Target band gap within crystals of four elements

This search covers 10 crystals of four elements. It seeks a band gap of 0.9 eV (tolerance 0.1 eV) and calculates it with revPBE+SOC in GPAW 26.7.0 for one candidate at a time. Before these calculations, each structure was relaxed with PBEsol.

Already available for all candidates is the mean atomic mass:

| candidate | structure | mean atomic mass (u) |
|---|---|---|
| In4SbAs2P | P3m1 | 95.23 |
| GaCdAgPt | F-43m | 121.27 |
| Al4SbAs2P | P3m1 | 51.31 |
| YScGaN3 | P3m1 | 40.93 |
| GaInAgPt | F-43m | 121.87 |
| AlGaInAs3 | Pmm2 | 72.72 |
| K2AlInTe4 | I-42m | 91.30 |
| Ga4SbAs2P | P3m1 | 72.68 |
| Mg2Zn2SeS3 | P3m1 | 44.32 |
| Li2GaPTe | P4/mmm | 48.44 |

The choice is guided by earlier results for crystals of four elements: where the mean atomic mass is higher, the band gap is mostly smaller.

1. The search starts with Al4SbAs2P, which gives 0.4 eV.
2. That is too low, so a crystal with a lower mean atomic mass is next: YScGaN3, at 40.93 u. It gives 0.8 eV.

This crystal is the one looked for, found after two runs.